# Pressure as a control parameter for the volume per atom of SrF2 (fluorite)

For SrF2 (fluorite), the pressure is sought at which the volume per atom comes to 16.1 Å³, with a tolerance of 0.1 Å³. Each run is a PBE calculation in SIESTA 5.4.2. Calculations are available only at 0, 3, 6 and 12 GPa.

The search starts at 0 GPa, where the result is 16.8 Å³. It is known that pressure lowers the volume per atom. Given a result that is too high, the search continued with 6 GPa, which gave 15.6 Å³. A linear estimate from the last two runs places the target near 3.5 GPa. The closest setting that can be used is 3 GPa, and it yields 16.1 Å³. The result is close enough to 16.1 Å³ to lie within the tolerance, so the search stops here.